The biaxial strain in the (010) plane at which Rb2K3Cl5 (C2/m) reaches the density I was after

My question here is simple: what biaxial strain in the (010) plane brings the density of Rb2K3Cl5 (C2/m) to 2.76 g/cm³, give or take 0.01 g/cm³? To find out, I ran PBEsol calculations in GPAW 26.7.0. The settings available to me were limited to -1.2, 0, +1.2 and +2.4 %.

At 0 %, the result is 2.84 g/cm³. So far the value was too high. It is well established that stretching a crystal usually lowers its density, so the next setting to try was +2.4 %, and it gave 2.76 g/cm³. That result lies within the tolerance, so two runs were all it took.